For MgO2 (Pa-3), the transverse strain should reach -0.315 %, give or take 0.070 %. The setting varied is the strain along [001] under uniaxial stress, and each run uses AM05 in VASP. Runs are available only at the following settings: -3, -1.5, +1.5 and +3 %.

The search starts at -3 %, which gives 0.740 %. The value so far is too high. Since a crystal that is stretched in one direction usually shrinks across it, the next setting to try is -1.5 %, and it gives 0.357 %.

From a straight line through the two latest results, the target should be reached at roughly +1.1 %. At +1.5 %, the nearest setting available, the result is -0.336 %. That falls within the tolerance, which completes the search in three runs.

For reference, here are all the runs described above, in the order they were carried out.

| strain (%) | transverse strain (%) |
|---|---|
| -3 | 0.740 |
| -1.5 | 0.357 |
| 1.5 | -0.336 |